Which pressure gives MnGaPd2 (Heusler) the maximum atomic spin moment we want?

At which pressure does the maximum atomic spin moment of MnGaPd2 (Heusler) reach 3.75 μB, to within 0.01 μB? Calculations with PBEsol in Quantum ESPRESSO can answer that. The calculations can only be run at a fixed set of settings: 0, 5, 10 and 20 GPa.

Starting at 20 GPa, the calculation gives 3.57 μB. A shortfall at the very edge of the range tells us where not to look. The search therefore continues on the one remaining side with 10 GPa, which returns 3.65 μB. The last two points, joined by a straight line, suggest about -2.5 GPa. Taking the nearest setting, 0 GPa, the result is 3.75 μB. Close enough: the search is complete.

The table below lists every run described above, in the order in which it was made.

\begin{tabular}{lr}
\hline
pressure (GPa) & max. spin moment of an atom (μB) \\
\hline
20 & 3.57 \\
10 & 3.65 \\
0 & 3.75 \\
\hline
\end{tabular}